At which biaxial strain in the (001) plane does CaC2 (I4/mmm) attain a static permittivity of 13.19 within 0.40? I address this question with PBEsol in VASP 6.6.1. Only the settings 0, +1.5, +3 and +4.5 % could be computed, so the answer has to be chosen from among them.

At 0 %, the first calculation yields 10.00. I began at an extreme of the setting range and obtained a value below the target. That left settings on one side only, and I continued with +3 %, which yielded 11.99. A linear estimate from the last two points gives about +4.8 %. I therefore run at +4.5 %, the nearest available setting, and get 13.88. The search ended without a match. Between the adjacent settings +3 % and +4.5 %, the result passes through 13.19, but neither run falls within the tolerance. Of the two, +4.5 % comes closest with 13.88. Interpolating linearly, I estimate that the target corresponds to about +4.0 %.